Finding the strain along [001] under uniaxial stress that gives HfTi3O8 (P2) the uniaxial stress we want

This example shows how to search for the strain along [001] under uniaxial stress that brings the uniaxial stress of HfTi3O8 (P2) to 3.296 GPa, within 0.500 GPa. Each run is a MACE-MPA-0 calculation in MACE 0.3.16. You cannot pick any setting you like, though. A run can be carried out at -2, -1, +1 and +2 % only.

Starting at -1 %, we obtain -2.360 GPa. At the moment the value is too low. It helps to recall that more stretching needs more tensile stress. Following this, we choose +2 %, and the result is 4.770 GPa.

The last two runs define a straight line, which crosses the target near +1.4 %. The closest setting on offer is +1 %. It gives 2.383 GPa. Neither +1 % nor +2 % gives a result within the tolerance, even though the target of 3.296 GPa lies between them and they are adjacent settings. The closest result is 2.383 GPa, from +1 %. If we join the two results with a straight line, the target is reached at about +1.4 %.

To sum up, the following table gathers the runs described so far, listed in the order in which they were done.

```
strain (%)  uniaxial stress (GPa)
-1                         -2.360
2                           4.770
1                           2.383
```